The aim is to find, among 12 films with (11-20) faces, a crystal whose electron affinity is 3.537 eV to within 0.030 eV. Candidates were calculated one after another using HSE06 in VASP. All calculations start from structures relaxed with PBEsol.

Earlier calculations provide the band gap for every candidate, as given in the following table.

```
candidate          crystal structure    film  band gap (eV)
In2SbAs(11-20)                   R3m   4.4 Å          1.941
Al3AsP2(11-20)                  P3m1   9.8 Å          1.549
CdZnS2(11-20)                    R3m   7.9 Å          3.143
In3SbP2(11-20)                  P3m1   6.5 Å          1.007
HgCdTe2(11-20)                   R3m   9.2 Å          1.646
Pb2SeS(11-20)                   R-3m  10.6 Å          0.473
ZnSiCS(11-20)                    R3m   9.9 Å          1.898
AlBP2(11-20)                     R3m   3.5 Å          2.369
Sn2SeS(11-20)                   R-3m   8.3 Å          1.228
AlIn2SbAs2(11-20)               P3m1   8.7 Å          1.627
Cd2HgSeS2(11-20)                P3m1   4.2 Å          2.655
GaInSb2(11-20)                  P3m1   4.4 Å          1.895
```

The selection is guided by earlier results for films with (11-20) faces: in these, a larger band gap mostly goes with a smaller electron affinity.

The value obtained for HgCdTe2(11-20), the starting candidate, is 3.870 eV. As the result exceeds the target, the search moves to a larger band gap. The next candidate, AlBP2(11-20) (2.369 eV), yields 3.780 eV. The value lies above the target. Cd2HgSeS2(11-20), whose band gap is larger at 2.655 eV, is therefore calculated next and gives 3.597 eV. To lower the result, a candidate with a larger band gap is needed. CdZnS2(11-20), at 3.143 eV, gives 3.553 eV. This is the crystal that was looked for, and the search concludes after four runs.